Using LDA in SIESTA, we look for the strain along [0001] under uniaxial stress that brings the minimum direct gap of Li8HfO6 (R-3) to 5.436 eV, within 0.010 eV. The starting point is a set of structures relaxed with PBE, a different method from the one behind these results. Keep in mind, though, that runs are possible at 0, +1, +2 and +3 % and nowhere in between.

The first run is at 0 %, and it comes out at 5.476 eV. The first run lay at the limit of the available settings, and its value is too high. Of the settings left, +2 % is taken next. The result is 5.344 eV. A straight line through the last two runs reaches the target at about +0.6 %. The nearest setting we can use is +1 %, and it gives 5.433 eV. So +1 % is the setting we were after, with 5.433 eV against a target of 5.436 eV. That took three runs.

Here are all of those runs again, listed in the order we did them.

```
strain (%),minimum direct gap (eV)
0,5.476
2,5.344
1,5.433
```